### Locating a crystal with a chosen mean nearest-neighbour distance among crystals that contain bromine

The question is which of 15 crystals that contain bromine has a mean nearest-neighbour distance of 2.9218 Å, within 0.0400 Å. We calculate the mean nearest-neighbour distance for one candidate at a time, with optB88-vdW in CP2K.

The following table gives the known mean atomic mass of the candidates.

| candidate | structure | mean atomic mass (u) |
|---|---|---|
| KBr | rock salt | 60 |
| ZrHfBr3Cl5 | P1 | 69 |
| Hf2Ti2BrN4Cl3 | Pm | 58 |
| HfBrN | Pmmn | 91 |
| GeIBr | P3m1 | 93 |
| Zr2BrN2Cl | Pmm2 | 54 |
| AuBr | P4_2/ncm | 138 |
| CsRbIBr | P4/mmm | 106 |
| Cs2SnBr2Cl4 | I4/mmm | 76 |
| NaLiBrCl | R3m | 36 |
| BaIBr | P3m1 | 115 |
| ZrHfBr4Cl4 | P2 | 73 |
| CsGeI2Br | Pmmm | 108 |
| WMoBr4O4 | Pm | 66 |
| Cs2SeBrF6 | Fm-3m | 54 |

To guide the choice, we rely on a trend seen in earlier results for crystals that contain bromine: where the mean atomic mass is higher, the mean nearest-neighbour distance is mostly larger as well.

We start with WMoBr4O4 and obtain a mean nearest-neighbour distance of 2.0628 Å. Since we are below the target, we move to a higher mean atomic mass. BaIBr, at 115 u, gives 3.3153 Å. A straight line through the last two results puts the target at a mean atomic mass of about 100 u. Of the remaining candidates, CsRbIBr (106 u) comes nearest. It gives 3.6381 Å. Against expectation, the value for CsRbIBr moved away from the target. We keep in mind that the mean atomic mass is only a rough guide and carry on. We are above the target and go to a lower mean atomic mass: the calculation for ZrHfBr4Cl4, with a mean atomic mass of 73 u, yields 2.4737 Å. Joining the two latest results by a straight line, we expect the target near a mean atomic mass of 86 u. We take HfBrN, whose mean atomic mass of 91 u is nearest, and obtain 2.3292 Å. HfBrN does not follow the rule of thumb: its result lies further from the target. This shows that the mean atomic mass is not all that matters. The search continues. Since we are below the target, we move to a higher mean atomic mass. GeIBr, at 93 u, gives 2.9366 Å. This crystal is therefore the one we were looking for, and the search ends after six runs.